We search for the biaxial strain in the (11-20) plane that brings the in-plane stress of In2O3 (R-3c) to 3.70 GPa. The tolerance is 0.40 GPa. All runs use r2SCAN in the unnamed plane-wave code. The settings available for runs are -1.5, -0.75, +0.75 and +1.5 %, and no others.

The search begins with a run at -0.75 %, which gives -1.95 GPa. The current value is too low. The next setting follows from physics, because more stretching needs more tensile stress. We choose +0.75 %. It yields 1.85 GPa. Drawing a straight line through the last two results gives about +1.48 %. The nearest setting we can use is +1.5 %. There the value is 3.61 GPa. The tolerance is met, so the search ends. It took three runs in total.

The table gives each run in the sequence in which it was done.

```
strain (%)  in-plane stress (GPa)
-0.75                       -1.95
0.75                         1.85
1.5                          3.61
```